## Determination of the biaxial strain in the (0001) plane at which Al (P6_3/mmc) attains a prescribed volume per atom

This problem asks for the biaxial strain in the (0001) plane that brings the volume per atom of Al (P6_3/mmc) to 16.661 Å³, within 0.050 Å³. Each run is a PBE calculation in VASP. The settings for which runs can be made are limited to 0, +1, +2 and +3 %. Values between or beyond these cannot be calculated.

The search begins at +3 %, where the result is 17.035 Å³.

With the value too high, the choice of the next setting follows from physics: stretching a crystal usually gives it more volume. The run at +2 % gives 16.967 Å³.

The result moved toward the target without reaching it, so +1 %, further on, is tried next. The result is 16.801 Å³.

Drawing a straight line through the last two points puts the target near +0.2 %. The next run is therefore made at 0 %, the nearest available setting, and gives 16.541 Å³.

Since 0 % and +1 % are adjacent settings whose results enclose the target of 16.661 Å³, and neither lies within the tolerance, no suitable setting exists. The best available is 0 %, giving 16.541 Å³. A linear estimate between the two results puts the target at about +0.5 %.